**Band gap of BiSbI6 (single layer) as a function of share of I replaced by Br**

This part of the data set records a search for the share of I replaced by Br that brings the band gap of BiSbI6 (single layer) to 2.452 eV, to within 0.008 eV, using calculations with PBE in Quantum ESPRESSO. Calculations in this data set can be run only at 0, 16.7, 66.7, 83.3 and 100 %, and no intermediate settings are available.

At 16.7 %, the starting point, the calculation yields 2.329 eV. Being too low, this first value calls for a second run to find the direction. At 83.3 % the result is 2.475 eV. According to a linear estimate based on the last two runs, the target is reached at about 73 %. The nearest available setting is 66.7 %, where the result is 2.437 eV. No setting met the tolerance. 66.7 % and 83.3 % are neighbouring settings whose results lie on either side of the target of 2.452 eV, but neither comes close enough. The closer of the two is 66.7 %, with 2.437 eV, and a straight line between the two results reaches the target at about 73 %.